The aim is to find, among 8 crystals of two elements, one with a density of 7.1 g/cm³ to within 0.4 g/cm³. Each candidate is calculated in turn with PBEsol in VASP 6.6.1.

The mean atomic masses of the candidates, known in advance, are:

| candidate | mean atomic mass (u) |
|---|---|
| In6Te (R-3m) | 116.6 |
| ZrCo3 (Cu3Au type) | 67.0 |
| Ti2Cu3 (I4/mmm) | 57.3 |
| AgAu3 (Pmmn) | 174.7 |
| Co7Ru (P4/mmm) | 64.2 |
| Li2Eu (cubic Laves) | 55.3 |
| TaO (rock salt) | 98.5 |
| NbCr (Cmmm) | 72.5 |

Candidates are chosen using a trend seen in earlier results for crystals of two elements. Those with a higher mean atomic mass mostly show a higher density.

We begin with Co7Ru, which gives 10.0 g/cm³.

To bring the value down, the next candidate has a lower mean atomic mass. This is Li2Eu at 55.3 u, giving 3.5 g/cm³.

From the last two results, a linear estimate points to a mean atomic mass of roughly 60.2 u. Among those left, Ti2Cu3 is closest with 57.3 u. It returns 7.1 g/cm³.

That meets the target of 7.1 g/cm³ within the tolerance. The search ends here, after three runs.